# Dependence of the density of Ru4SiGe3 (R3) on biaxial strain in the (11-20) plane

The biaxial strain in the (11-20) plane is varied until the calculated density of Ru4SiGe3 (R3) comes within 0.02 g/cm³ of 9.32 g/cm³. All runs use PBE in GPAW. Calculations can be carried out only at the following settings: -2, -1, 0, +1 and +2 %.

The initial run is made at −1 % and gives 9.57 g/cm³. At this stage the result was too high. It is known that stretching a crystal usually lowers its density. Accordingly, the search moved to +1 %, where the calculated value was 9.33 g/cm³. This result lies within the tolerance, and the search ended.